The aim is to find, among 12 crystals of space group P3m1, a crystal whose minimum direct gap is 0.478 eV to within 0.100 eV. The minimum direct gap was computed with rSCAN in VASP 6.6.1, one candidate at a time. We did not relax the structures again. They had already been relaxed with r2SCAN. The following table gives the known mean atomic mass of each candidate.

| candidate | mean atomic mass (u) |
|---|---|
| LaScO3 | 46 |
| AlGa3Sb4 | 90 |
| TiSiC2 | 25 |
| AlIn2As3 | 80 |
| AlIn2P3 | 58 |
| AlIn2Sb3 | 104 |
| Mg2ZnCdO4 | 36 |
| AlGaBN3 | 25 |
| KYMgH6 | 18 |
| Mg2ZnCdSe4 | 68 |
| LaAlO3 | 43 |
| MgCd2Hg3S6 | 87 |

The choice is guided by earlier results for crystals of space group P3m1: those with a higher mean atomic mass mostly have a smaller minimum direct gap.

We started with AlIn2As3, which gives 0.645 eV. Since the result is too high, we moved to a higher mean atomic mass and calculated MgCd2Hg3S6 (87 u), obtaining 0.586 eV. A linear estimate from the last two results places the target near a mean atomic mass of 100 u. The closest remaining candidate is AlIn2Sb3, at 104 u, which gives 0.497 eV. This meets the target: AlIn2Sb3 gives 0.497 eV. In total, three runs were made.